**A search over biaxial strain in the (010) plane for a chosen static permittivity of MgGeO3 (Cmcm)**

To find the biaxial strain in the (010) plane at which MgGeO3 (Cmcm) had a static permittivity of 16.9, within 0.6, a series of PBEsol calculations was run in the unnamed code. Runs were possible at -2, -1, 0, +1 and +2 % and at no intermediate or further settings.

Starting at 0 %, the first result was 20.7.

The value was too high. Since one run alone did not show which way to go, a second run followed at +2 %, giving 29.7.

A straight line through the last two runs reached the target at about −0.8 %. The nearest available setting was −1 %, which gave 18.4.

The result had moved towards the target but fell short, and the next run, at −2 %, gave 16.8.

That value was close enough to 16.9, and no further runs were made. In total the search took four runs.

Between the runs, an interpolation gave about −1.94 % as the setting for exactly 16.9.